The aim is to find the biaxial strain in the (001) plane at which ZnNi (P4/mmm) has a density of 8.576 g/cm³, to within 0.008 g/cm³. The runs use PBE in CP2K 2026.2. We can only run the calculations at -2.4, -1.6, -0.8 and 0 %.

First setting: 0 %. Result: 8.491 g/cm³. Our value is too low, and stretching a crystal usually lowers its density. The search therefore moves to -0.8 %, where we get 8.521 g/cm³. From the last two runs, a linear estimate points to -2.27 %. Rounding to the nearest available setting, we run at -2.4 % and obtain 8.597 g/cm³. A straight line through the last two runs reaches the target at about -1.96 %. The nearest available setting is -1.6 %, which gives 8.559 g/cm³. The target of 8.576 g/cm³ lies between the results for -2.4 % and -1.6 %, which are neighbouring settings, but neither result is within the tolerance. The closest is -1.6 %, with 8.559 g/cm³. A straight line between the two results reaches the target at about -1.96 %.